Target: a volume per atom of 11.202 Å³ for Si4SnC5 (Imm2), within 0.030 Å³. Setting: biaxial strain in the (001) plane. Method: GFN1-xTB in tblite. Calculations are available only at -4.5, -3, -1.5 and 0 %.

The first run, at 0 %, gives 11.608 Å³.

Because stretching a crystal usually gives it more volume, a result that is too high points to -3 %. That setting gives 11.223 Å³. This meets the target of 11.202 Å³: at -3 %, the value is 11.223 Å³. The search took two runs.